In this exercise, we search 10 crystals that contain titanium for one with a mean nearest-neighbour distance of 2.5178 Å, to within 0.0080 Å. Each candidate is calculated separately with r2SCAN+D3(BJ) in VASP. The table below lists the mean atomic mass of each candidate, which is already known.

| candidate | mean atomic mass (u) |
|---|---|
| Zr2TiSe6 (C2/m) | 78 |
| Ti4Te5S3 (Cm) | 77 |
| TiMoTe4 (Pmn2_1) | 109 |
| HfTi4Se7S3 (P3m1) | 68 |
| TiSn2Se3S3 (R3) | 69 |
| Ti4Te3Se3S2 (P3m1) | 73 |
| Ti2Sn2SeS7 (P3m1) | 53 |
| TiSnTe2Se2 (Pm) | 97 |
| Zr3TiSe8 (P-3m1) | 79 |
| ZrTiTe4 (P2/m) | 108 |

Earlier results for crystals that contain titanium show that those with a higher mean atomic mass mostly have a larger mean nearest-neighbour distance. We use this to guide the choice.

1. Starting with Ti4Te3Se3S2, we get a mean nearest-neighbour distance of 2.5757 Å.
2. Too high. Next is HfTi4Se7S3, whose mean atomic mass is lower, at 68 u. Its result is 2.5189 Å.

That meets the target of 2.5178 Å within the tolerance, so this is the crystal we wanted.